Y2MgGe2 (P4/mbm): adjusting biaxial strain in the (100) plane to reach a given mean nearest-neighbour distance

Target: a mean nearest-neighbour distance of 2.765 Å for Y2MgGe2 (P4/mbm), to within 0.002 Å, by varying the biaxial strain in the (100) plane. Calculations were done with SevenNet-0 in SevenNet. Only -3, -1.5, 0, +1.5 and +3 % can be used as settings for the runs.

The first run, at 0 %, gives 2.783 Å. The value so far is too high. Since stretching a crystal usually moves its atoms apart, the next run uses -1.5 %, which gives 2.764 Å.

That meets the tolerance, and the search finishes after two runs. Interpolated between the runs, -1.42 % would give 2.765 Å exactly.